### Determination of the biaxial strain in the (001) plane at which Hf8C3N3 (C2/m) attains a target volume per atom

The aim is to find the biaxial strain in the (001) plane at which the volume per atom of Hf8C3N3 (C2/m) equals 13.344 Å³ to within 0.030 Å³. Calculations were performed with PBEsol in VASP. Calculations are available only at -2, -1, 0, +1 and +2 %.

A first run was made at −2 %. It gives 13.081 Å³. The value obtained so far is too low, and stretching a crystal usually gives it more volume. The search therefore moved to −1 %, where the result is 13.247 Å³. A linear estimate based on the last two runs gives about −0.4 %. Of the available settings, 0 % is closest. It yields 13.411 Å³. Between the adjacent settings −1 % and 0 % the result passes the target of 13.344 Å³, but at neither setting is it within the tolerance. The best available setting is 0 % (13.411 Å³). Interpolating linearly gives approximately −0.4 %.